Which strain along [110] under uniaxial stress brings the density of Pt6PbSb (P4/mmm) to a set value?

You vary the strain along [110] under uniaxial stress for Pt6PbSb (P4/mmm) until its density comes to 17.940 g/cm³ within 0.004 g/cm³. The calculations run in VASP 6.6.1 with PBE. For this task, you pick your runs from -1.5, -0.75, 0, +0.75 and +1.5 % and from nothing else.

The first run, at -1.5 %, gives 17.989 g/cm³. The current value is too high. From physics we know that stretching a crystal usually lowers its density, so 0 % is the sensible next choice. It yields 17.940 g/cm³. That meets the target within the tolerance. The search ends here, after two runs.